### Searching crystals that contain lithium for a specified maximum zone-centre phonon frequency without LO shift

The aim is to identify, among 10 crystals that contain lithium, a crystal whose maximum zone-centre phonon frequency without LO shift is 326.9 cm⁻¹ within 20.0 cm⁻¹. Candidates are calculated sequentially with PET-OMat-S, using UPET.

Earlier calculations give the following values of mean nearest-neighbour distance for the candidates.

```
candidate   structure  mean nearest-neighbour distance (Å)
LiScCo4Se8      F-43m                               2.4274
LiScAuSn        F-43m                               2.9044
Ba2NaLiSb2      P-62m                               3.2932
Li2CrF6      P4_2/mnm                               1.8980
Li2CoRhO4        C2/m                               2.0055
Li3Mg        P6_3/mmc                               3.0418
LiTa3           Pm-3n                               2.6573
Li2CuP           Cmcm                               2.4080
Li4VInO6           Cm                               1.8329
LiCdSb         P6_3mc                               2.8931
```

The selection relies on a trend seen in earlier results for crystals that contain lithium: a larger mean nearest-neighbour distance mostly accompanies a lower maximum zone-centre phonon frequency without LO shift.

1. The search begins with Li2CoRhO4, which gives 546.5 cm⁻¹.
2. As the result lies above the target, LiTa3 is chosen next for its larger mean nearest-neighbour distance of 2.6573 Å. It yields 445.5 cm⁻¹.
3. This is above the target, so a crystal with a larger mean nearest-neighbour distance is taken next: LiScAuSn, with a mean nearest-neighbour distance of 2.9044 Å. It gives 327.7 cm⁻¹.

The value is within the tolerance of the target, so this is the crystal that was looked for, and three runs were needed.